Here is how I found the biaxial strain in the (110) plane at which AlRu (CsCl type) has a strain normal to the plane of 1.16 %, to within 0.10 %. All runs were done with r2SCAN in VASP. Runs are possible only at -1.6, -0.8, +0.8 and +1.6 %, so that is the set of settings to choose from.

The first run, at +0.8 %, gave -0.55 %.

Since the value was too low and a crystal that is stretched in a plane usually gets thinner across it, the sensible next step was -1.6 %. It gave 1.15 %.

Since this lies within the tolerance, the search was complete after two runs.